This entry records the search for a crystal, among 10 crystals that contain magnesium, with a formation energy of -1.558 eV/atom, within 0.060 eV/atom. The formation energy is calculated with r2SCAN+rVV10 in the unnamed plane-wave code, one candidate at a time. The values of the mean atomic mass, known beforehand for all candidates, are given in the table below.

```
candidate,structure,mean atomic mass (u)
MgZnSn2O6,R3,42.3
MgZnO2,Pmn2_1,30.4
MgCdH4O4,C2/m,20.5
Mg2ZnCdS4,P4/mmm,44.3
Mg4ZnCd2O7,Cm,35.7
MgHfGe2O5,P3m1,47.6
Mg3Zn2O5,R-3m,28.4
MgGa3Ni4,R-3m,58.5
MgPbSe2,P-6m2,97.4
MgZnGe2O6,R3,33.1
```

For crystals that contain magnesium, previous results show a tendency for the formation energy to be higher where the mean atomic mass is higher. This is used to guide the search.

The initial calculation, for MgPbSe2, returns -0.757 eV/atom.

Too high, so MgGa3Ni4 is tried next, with a lower mean atomic mass of 58.5 u. Its result is -0.362 eV/atom.

Contrary to expectation, MgGa3Ni4 gives a value further from the target. The mean atomic mass is evidently not the only factor, and the search proceeds. With the value too high, MgCdH4O4 is chosen next for its lower mean atomic mass of 20.5 u. The calculation returns -1.533 eV/atom.

This crystal therefore meets the target of -1.558 eV/atom within the tolerance and is the one sought.